Share of Zn replaced by Cd needed for the target band gap of MgZn2O3 (Cm)

At which share of Zn replaced by Cd does the band gap of MgZn2O3 (Cm) come to 1.502 eV, within 0.050 eV? We answer this with LDA calculations in GPAW. The available settings are limited to 0, 25, 50, 75 and 100 %.

We start at 100 % and obtain 0.390 eV. Result of the first run: too low, at the end of the range of settings. The search therefore continues on the one remaining side, with 75 %, which gives 0.584 eV. Right direction, too short a step. We continue to 50 % and get 0.768 eV. The step helped but fell short, so we go further, to 0 %, which gives 1.475 eV. 1.475 eV at 0 % meets the target of 1.502 eV. Total: four runs.